Crystals that contain arsenic: looking for a chosen band gap

The aim is to find, among 10 crystals that contain arsenic, one whose band gap is 0.40 eV to within 0.04 eV. Each candidate is calculated in turn with r2SCAN+D3(BJ), using VASP 6.6.1. The geometries come from an earlier relaxation with PBE.

For every candidate, the mean atomic mass is known in advance. Here they are:

```json
[
  {"candidate": "LaAsTe3", "structure": "P2_1/m", "mean atomic mass (u)": 119.33},
  {"candidate": "GaInAs2", "structure": "R3m", "mean atomic mass (u)": 83.60},
  {"candidate": "ZnGeAs2", "structure": "R3m", "mean atomic mass (u)": 71.96},
  {"candidate": "Al2GaAs2N", "structure": "Imm2", "mean atomic mass (u)": 47.92},
  {"candidate": "InAs", "structure": "wurtzite", "mean atomic mass (u)": 94.87},
  {"candidate": "Ga4As3P", "structure": "I-42m", "mean atomic mass (u)": 66.83},
  {"candidate": "AlGaInAs3", "structure": "P3m1", "mean atomic mass (u)": 72.72},
  {"candidate": "In2AsP", "structure": "R3m", "mean atomic mass (u)": 83.88},
  {"candidate": "BAs", "structure": "zinc blende", "mean atomic mass (u)": 42.87},
  {"candidate": "Na3AsP2H18", "structure": "P-3m1", "mean atomic mass (u)": 9.33}
]
```

In earlier results for crystals that contain arsenic, the ones whose mean atomic mass is higher mostly have a band gap that is smaller, so the mean atomic mass is a useful guide here.

We start with InAs, which gives a band gap of 0.00 eV. Too low a value calls for a lower mean atomic mass. The candidate ZnGeAs2, with 71.96 u, is calculated next and gives 0.00 eV. That is too low, so a crystal with a lower mean atomic mass is next: Al2GaAs2N, whose mean atomic mass is 47.92 u. It gives 0.00 eV. Below the target. Na3AsP2H18 has a lower mean atomic mass, 9.33 u, and gives 0.37 eV. So this is the one, and no further candidates need checking.